Search for a target volume per atom among crystals of space group P2

Which of 12 crystals of space group P2 has a volume per atom of 22.8 Å³, within 0.4 Å³? The volume per atom is calculated for one candidate at a time with PBEsol in VASP. The table lists the known mean atomic mass of every candidate.

\begin{tabular}{lr}
\hline
candidate & mean atomic mass (u) \\
\hline
SiGeSnS6 & 45.75 \\
ZrSiGeO6 & 31.99 \\
ZrHfTiSnO8 & 47.02 \\
ZrHfTiGeO8 & 43.18 \\
TaAl2SbO8 & 40.39 \\
Zn2TeSe & 84.33 \\
Na6BiSbO8 & 37.29 \\
ZrGePbO6 & 51.89 \\
ZrHfTiSiO8 & 39.47 \\
Zr3HfO8 & 48.35 \\
ZrMoSi4 & 49.92 \\
WGePbO6 & 62.18 \\
\hline
\end{tabular}

Candidates are selected according to a trend among crystals of space group P2: earlier results show that a higher mean atomic mass mostly goes with a larger volume per atom. Starting with TaAl2SbO8, the result is 10.0 Å³. To raise the result, WGePbO6, with a higher mean atomic mass of 62.18 u, is calculated next: 20.7 Å³. Too low, so the search turns to a higher mean atomic mass, choosing Zn2TeSe (84.33 u), which gives 22.6 Å³. It is thus the crystal sought, found after three runs.